Problem: which of 12 crystals of four elements has a minimum direct gap of 4.2 eV, within 0.2 eV? The minimum direct gap is calculated with PBEsol in VASP, one candidate at a time.

For each candidate, earlier calculations provide the formation energy:

```
candidate           formation energy (eV/atom)
LaSc5GaN7 (Cm)                         -1.6133
RbNaMg2F6 (P4/mmm)                     -3.2536
Al3InAs2P2 (P3m1)                      -0.3920
Ga5AsP3N (Imm2)                        -0.2923
NaSrIn3P4 (P-43m)                      -0.2566
BaCaHf2O6 (Imm2)                       -3.4598
Sr3HfPb2O9 (Cmmm)                      -2.2986
LaBiSe2O (P4/nmm)                      -1.7663
MgFePbH6 (F-43m)                       -0.0483
Cd5HgSe3S3 (P3m1)                      -0.5158
LuScSi2O7 (C2/c)                       -3.2775
ZrAl2PbO6 (I-42m)                      -2.6836
```

Guide for the choice: in earlier results for crystals of four elements, the minimum direct gap is mostly smaller where the formation energy is higher. Candidate one, LaBiSe2O, has a minimum direct gap of 0.6 eV. That is too low, so a crystal with a lower formation energy comes next: BaCaHf2O6, with a formation energy of -3.4598 eV/atom. It gives 4.1 eV. This is the crystal that was looked for, so the search ends here.